# Finding the thickness of a film with (11-20) faces at which TiTaSi2 (P-6m2) has a desired density of states near the Fermi level

This study addressed the thickness of a film with (11-20) faces required for a density of states near the Fermi level of 0.745 states/eV per atom in TiTaSi2 (P-6m2), within 0.006 states/eV per atom. The density of states near the Fermi level was calculated with PBE using SIESTA 5.4.2. All calculations used structures previously relaxed with PBEsol. Only the settings 4.4, 5.8, 7.3 and 8.7 Å were available for the calculations.

We started at 5.8 Å and obtained 0.757 states/eV per atom. As the value lay above the target and its dependence on the setting was not yet known, a second point at 8.7 Å was calculated. It gave 0.644 states/eV per atom. The results at 5.8 Å and 8.7 Å bracketed the target. A run at 7.3 Å, within this interval, gave 0.741 states/eV per atom. The result was accordingly accepted as matching the target of 0.745 states/eV per atom, and the search was stopped.